The task is to find which of 13 crystals of space group P-4m2 that contain oxygen has a density of 8.70 g/cm³, within 0.30 g/cm³. The density is calculated with PBEsol in VASP, one candidate at a time.

The table below gives the mean atomic mass of each candidate, which is known beforehand.

\begin{tabular}{lr}
\hline
candidate & mean atomic mass (u) \\
\hline
TaInO4 & 60 \\
TlCuO2 & 75 \\
Gd2O3 & 72 \\
Ti3NbO8 & 30 \\
La2O3 & 65 \\
ZrTiO4 & 34 \\
HfWSi4Sn2O16 & 40 \\
TaVO4 & 49 \\
Cd2SO & 68 \\
Cu2SO & 44 \\
Si3GeO8 & 24 \\
Si3SnO8 & 28 \\
ZrTi2NbO8 & 34 \\
\hline
\end{tabular}

Earlier results for crystals of space group P-4m2 that contain oxygen show that those with a higher mean atomic mass mostly have a higher density. This guides the choice of the next candidate.

For La2O3, the first candidate, the calculation gives a density of 5.97 g/cm³. Too low. Following the rule of thumb, we choose TlCuO2, whose mean atomic mass of 75 u is higher, and find 8.77 g/cm³. This crystal is therefore the one we were looking for.